The aim was to find the biaxial strain in the (001) plane that brings the mean nearest-neighbour distance of Hf3NbO8 (Pm-3m) to 2.1398 Å, within 0.0030 Å. The calculations used PBEsol in VASP. The calculations are limited to -3, -1.5, 0, +1.5 and +3 %.

A first calculation at 0 % yielded 2.1628 Å. So far the result is too high. It is known that stretching a crystal usually moves its atoms apart. The search therefore moves to -3 %. There the value is 2.1310 Å. From the last two runs, a linear estimate puts the target at about -2.2 %. The run at the nearest setting, -1.5 %, yielded 2.1466 Å. The search ends without a suitable setting. The neighbouring settings -3 % and -1.5 % bracket the target of 2.1398 Å. Both results lie outside the tolerance. The nearer result is 2.1466 Å, obtained at -1.5 %. Linear interpolation places the target at about -2.2 %.